The aim is to find, among 16 crystals of three elements, one with a mean nearest-neighbour distance of 2.8539 Å to within 0.0300 Å. I compute the mean nearest-neighbour distance for one candidate at a time using PET-OMat-S in UPET.

Each candidate's mean atomic mass is known in advance, as listed in the following table.

| candidate | structure | mean atomic mass (u) |
|---|---|---|
| ScAl3N4 | Pm | 22.7 |
| In3AsP2 | Imm2 | 80.2 |
| Ni4SiGe3 | Pmn2_1 | 60.1 |
| CoIr3C | P4/mmm | 129.5 |
| FeCuPt2 | P4/mmm | 127.4 |
| GePb4C3 | Amm2 | 117.2 |
| W2MoO9 | P4/mmm | 50.6 |
| Co2SeS | P-6m2 | 57.2 |
| AlIn3N4 | P-43m | 53.4 |
| Pt8Si5Ge3 | Cm | 119.9 |
| GaInN2 | P4/mmm | 53.1 |
| Ga3In5Te8 | C2 | 112.8 |
| GeSn5N8 | F-43m | 55.6 |
| Cr3Fe3Sn2 | P-6m2 | 70.1 |
| MnCdTe2 | Pmn2_1 | 105.6 |
| Cd8Te5S3 | P3m1 | 102.1 |

Earlier results for crystals of three elements show that those with a higher mean atomic mass mostly have a larger mean nearest-neighbour distance. I use this trend to guide the choice of the next candidate.

1. A first calculation for MnCdTe2 yields 2.7701 Å.
2. The value lies below the target, so I select Ga3In5Te8, with a higher mean atomic mass of 112.8 u. I find 2.8613 Å.

This crystal is the one sought, as its value is close enough to 2.8539 Å to meet the tolerance.